Screening crystals of space group P2/c for a specified density

Calculations with r2SCAN in the unnamed code are used to find, among 17 crystals of space group P2/c, one whose density equals 5.521 g/cm³ within 0.100 g/cm³. One candidate is calculated at a time. The mean atomic mass of each candidate is already known and is listed below.

```
candidate	mean atomic mass (u)
NiWS4	61.8
LaTaO4	64.0
YNbO4	41.0
TaBiO4	75.7
MgWSe4	87.3
NbFeO4	35.5
AgAuTe4	135.9
YTaO4	55.6
ScTaO4	48.3
MgWO4	45.4
NbGaO4	37.8
ZnSnO3	46.4
AlGaCu2O4	36.0
ZrTiO4	33.8
TiSiGe	49.5
TiTaV2C4	47.3
TaInO4	60.0
```

In earlier results for crystals of space group P2/c, the density was mostly higher when the mean atomic mass was higher. This tendency is used to select among the candidates.

1. ZnSnO3 is taken first. Its density comes out as 6.932 g/cm³.
2. The value is above the target. Next comes a crystal with a lower mean atomic mass: ZrTiO4, at 33.8 u. Its result is 4.370 g/cm³.
3. A linear estimate from the last two results places the target near a mean atomic mass of 39.5 u. The closest remaining candidate is YNbO4, at 41.0 u, which yields 5.569 g/cm³.

This value lies within the tolerance, which identifies the crystal sought. The search stops after three runs.